The target is a minimum direct gap of 2.07 eV, within 0.08 eV, among 12 crystals that contain titanium. Calculations with AM05 in SIESTA 5.4.2 were done for one candidate at a time.

The table below lists the mean nearest-neighbour distance of each candidate, taken from earlier calculations.

```
candidate	mean nearest-neighbour distance (Å)
ZrHfTiSiS8 (I-4)	2.3038
BaCaTi2O6 (P4/mmm)	2.1021
SrTiO3 (cubic perovskite)	2.1140
TiHgN2 (P3m1)	1.9544
BaMgHfTiO6 (F-43m)	2.1386
KTiBiO4 (P4/nmm)	2.1101
Ba3Ti2O7 (Fmm2)	2.1258
BaTiO3 (cubic perovskite)	2.1549
ZrHfTiSiSe8 (I-4)	2.4569
Li2TiMoO6 (R3)	1.8840
HfTi3O8 (Immm)	1.9571
TiSnPb2O6 (P4/mmm)	2.1367
```

Among crystals that contain titanium, previous results show that the minimum direct gap is mostly smaller where the mean nearest-neighbour distance is larger, so the choice was guided by the mean nearest-neighbour distance. I began with Li2TiMoO6, which gives 3.13 eV. As this is too high, a crystal with a larger mean nearest-neighbour distance was needed, and BaCaTi2O6, at 2.1021 Å, gives 2.04 eV. This is within the tolerance, so this crystal is the one that was being looked for.